### A target refractive index among crystals that contain gallium

So here's the problem: of 9 crystals that contain gallium, which one has a refractive index of 3.335, to within 0.050? We'll compute the refractive index one candidate at a time, with r2SCAN in the unnamed plane-wave code. Earlier calculations give us the minimum direct gap for each candidate. They are collected here:

```
candidate          minimum direct gap (eV)
AlGaO3 (R3c)                          4.90
GaP (zinc blende)                     2.36
HfZnGa2N4 (I-42m)                     3.06
Al5GaAs6 (Pmm2)                       1.78
ScGaO3 (Cm)                           3.54
Ga2Te5 (I4/m)                         1.36
Ga6AsP5 (P3m1)                        1.42
GaInO3 (P6_3/mmc)                     2.46
GaN (zinc blende)                     2.17
```

For crystals that contain gallium, the minimum direct gap and the refractive index have mostly moved in opposite directions in earlier results: a larger minimum direct gap, a lower refractive index. That tells us where to look next. So we try AlGaO3 first, and the refractive index is 1.877. Since that's too low, we look for a smaller minimum direct gap. For GaN the minimum direct gap is 2.17 eV, and the result is 2.346. The value is below the target, so we move to Ga2Te5, with its smaller minimum direct gap of 1.36 eV. It gives 3.476. Using a straight line through the two latest results, we'd want a minimum direct gap of about 1.46 eV. Among those left, Ga6AsP5 is nearest at 1.42 eV, and its result is 3.075. So where does that leave us? Going by the results so far and the rule we used to steer the search, the crystal we want should have a minimum direct gap somewhere between 1.36 eV and 1.42 eV. None of the candidates we haven't tried yet falls in that window. The closest we got was Ga2Te5, at 3.476, so after four runs this is where the search ends without a match.